The aim is to find the strain along [110] under uniaxial stress at which AlRu (CsCl type) has a transverse strain of 0.342 %, within 0.060 %. Method: SevenNet-l3i5 in SevenNet 0.13.0. Runs are possible only at the following settings: -1.6, -0.8, +0.8 and +1.6 %.

First run: +0.8 %, result −0.291 %. −1.6 % comes next, because a crystal that is stretched in one direction usually shrinks across it and the value so far is too low. It gives 0.630 %.

The last two results, joined by a straight line, hit the target at about −0.85 %. A run at −0.8 %, the nearest setting, gives 0.307 %. This is within the tolerance of the target, so the search ends.